**Films with (11-20) faces: screening by surface energy**

Search among 16 films with (11-20) faces for one with a surface energy of 0.82 J/m², with a tolerance of 0.10 J/m². The surface energy of each candidate is calculated in turn, with r2SCAN in VASP. Earlier calculations already give the mean nearest-neighbour distance of every candidate, listed below.

| candidate | crystal structure | film | mean nearest-neighbour distance (Å) |
|---|---|---|---|
| ZnGeN2(11-20) | R3m | 4.8 Å | 1.824 |
| ZrB2(11-20) | P6/mmm | 7.9 Å | 2.013 |
| TiAl2Co(11-20) | R3m | 5.7 Å | 2.391 |
| AlGa4As5(11-20) | R3m | 6.0 Å | 2.439 |
| Zn2TeSe(11-20) | R3m | 6.2 Å | 2.455 |
| ZrBeB(11-20) | P-6m2 | 5.1 Å | 2.071 |
| ScAlN2(11-20) | R3m | 11.5 Å | 1.919 |
| Al3Ga2Sb5(11-20) | R3m | 4.3 Å | 2.613 |
| Ni2BiAs(11-20) | P-6m2 | 3.8 Å | 2.363 |
| MgHgTeSe(11-20) | R3m | 8.9 Å | 2.630 |
| SrHfB2C2(11-20) | P-3m1 | 5.9 Å | 1.969 |
| Al2CO(11-20) | P-6m2 | 6.9 Å | 1.917 |
| ScInO3(11-20) | P3m1 | 11.8 Å | 2.080 |
| HfB2(11-20) | P6/mmm | 9.4 Å | 2.007 |
| SrZn2N2(11-20) | P-3m1 | 5.4 Å | 2.132 |
| LiNbO3(11-20) | R3c | 10.3 Å | 1.876 |

Within films with (11-20) faces, earlier results mostly pair a larger mean nearest-neighbour distance with a lower surface energy. The selection follows this.

First candidate: TiAl2Co(11-20), with a surface energy of 1.44 J/m².

The result lies above the target, so the search moves to a larger mean nearest-neighbour distance. MgHgTeSe(11-20), at 2.630 Å, gives 0.26 J/m².

A linear estimate from the last two results places the target near a mean nearest-neighbour distance of 2.517 Å. The closest remaining candidate is Zn2TeSe(11-20) (2.455 Å), which gives 0.35 J/m².

Too low. Next is AlGa4As5(11-20), which has a smaller mean nearest-neighbour distance (2.439 Å), giving 0.79 J/m².

That matches the target within tolerance, and the search ends with this crystal.